The task is to find the strain along [110] under uniaxial stress at which the volume per atom of Al7NiPt2Ru4 (P4mm) reaches 13.52 Å³, within 0.01 Å³. This is determined by calculations with MACE-MPA-0 in MACE 0.3.16. Calculations are available only at the following settings: -2.4, -1.2, 0, +1.2 and +2.4 %.

A first calculation at 0 % yields 13.61 Å³. The last value is too high. Because stretching a crystal usually gives it more volume, the search moves to -1.2 %. The result there is 13.54 Å³. The result moved toward the target without reaching it, so the setting is taken further to -2.4 %, giving 13.48 Å³. The target of 13.52 Å³ falls between the results for -2.4 % and -1.2 %, which are neighbouring settings, but neither result is within the tolerance. No available setting meets the target. The nearest result is 13.54 Å³, from -1.2 %. A straight line between the two results gives 13.52 Å³ at about -1.6 %.